### Selection by ionisation energy from films with (100) faces

Which of 12 films with (100) faces has an ionisation energy of 2.76 eV, within 0.20 eV? Ionisation energy is calculated for one candidate at a time with PBEsol in SIESTA. Structure relaxation was carried out with r2SCAN prior to the calculations reported here.

The band gap of each candidate is known from earlier calculations:

| candidate | crystal structure | film | band gap (eV) |
|---|---|---|---|
| La2BiN(100) | P4/nmm | 4.8 Å | 0.8 |
| Al5As3P2(100) | I-4m2 | 4.0 Å | 2.1 |
| Cu2SiTe3(100) | Imm2 | 4.2 Å | 0.9 |
| LaBC(100) | I4mm | 9.9 Å | 0.4 |
| GeO2(100) | rutile | 4.4 Å | 2.6 |
| Mg5ZnO6(100) | C2/m | 6.3 Å | 3.3 |
| ZrSeO(100) | P4/nmm | 5.5 Å | 0.8 |
| Li2GePbS4(100) | I-42m | 16.2 Å | 1.9 |
| CO2(100) | P4_12_12 | 4.0 Å | 4.7 |
| HfNbNO3(100) | P2_1 | 5.0 Å | 2.3 |
| AlGa2N3(100) | Cmc2_1 | 9.5 Å | 2.3 |
| ZrSiGe2O8(100) | Cmmm | 9.3 Å | 1.0 |

Earlier results for films with (100) faces show that those with a larger band gap mostly have a higher ionisation energy. This guides the choice of candidates. First calculated: Mg5ZnO6(100), with an ionisation energy of 4.95 eV. Above target. A candidate with a smaller band gap is taken: Li2GePbS4(100), band gap = 1.9 eV, giving 6.04 eV. Li2GePbS4(100) does not follow the rule of thumb: its result lies further from the target. Band gap alone does not determine the outcome. Since the value is above the target, LaBC(100) is chosen for its smaller band gap (0.4 eV). Result: 2.11 eV. Below target. A candidate with a larger band gap is taken: La2BiN(100), band gap = 0.8 eV, giving 2.88 eV. The result matches 2.76 eV, so this crystal is the one sought. The search ends after four runs.